Which pressure gives Zn2SeS (P3m1) a lattice parameter c of 6.479 Å? A deviation of up to 0.003 Å is accepted. The lattice parameter c is calculated with PET-OMat-S in UPET. Runs are possible only at 0, 0.5, 1, 1.5 and 2 GPa.

The first setting tried is 0.5 GPa. It yields 6.464 Å. So far the result is too low. We know that pressure usually shortens the lattice parameters. That points to 0 GPa, which gives 6.480 Å. Close enough to the target of 6.479 Å. The search ends after two runs.